The question is which share of Al replaced by In brings the lattice parameter c of YAl3N4 (Cmmm) to 3.424 Å, within 0.020 Å. Calculations with PW91 in SIESTA answer it. The available settings are 0, 33.3, 66.7 and 100 %. No others can be run.

The search starts at 0 %. The result is 3.092 Å. The first setting lay at the edge of the range. The resulting value was too low. The search could only continue in one direction. It continued with 66.7 %. The value there is 3.318 Å. Fitting a straight line to the last two points puts the target at about 98 %. The run at 100 %, the nearest option, gives 3.420 Å. The value falls inside the tolerance. The search took three runs in all.